Goal for Au (fcc): find the pressure that gives an entropy at 298 K of 47.3 J/(K·mol of atoms), to within 0.1 J/(K·mol of atoms). Runs are done in Quantum ESPRESSO 7.5 at the PBEsol level. We can set up runs at 0, 1.5, 3, 4.5 and 6 GPa and at no other setting.

Beginning with 6 GPa, the value comes out at 45.6 J/(K·mol of atoms). Too low on the first run, which already used an extreme setting. The remaining choices all lie on one side. Trying 4.5 GPa: 46.1 J/(K·mol of atoms). Straight-line estimate: 0.9 GPa. The run at 1.5 GPa, nearest to it, yields 47.2 J/(K·mol of atoms). That is within the tolerance of the target, so the search stops here.

In the order they were carried out, the runs were as follows.

| pressure (GPa) | entropy at 298 K (J/(K·mol of atoms)) |
|---|---|
| 6 | 45.6 |
| 4.5 | 46.1 |
| 1.5 | 47.2 |